# How I found the strain along [0001] under uniaxial stress for a chosen uniaxial stress in HfB2 (P6/mmm)

The question is at which strain along [0001] under uniaxial stress the uniaxial stress of HfB2 (P6/mmm) reaches 10.19 GPa, within 1.00 GPa. I answered it with PET-OMat-S calculations in UPET. My runs are limited to -3, -1.5, +1.5 and +3 %, with nothing in between.

At -1.5 % the first calculation gives -5.88 GPa. At this point the value is too low. Since more stretching needs more tensile stress, I moved to +3 %, which gave 10.72 GPa.

That falls inside the tolerance, and the search took two runs in total. An interpolation between the runs puts the exact value of 10.19 GPa at about +2.86 %.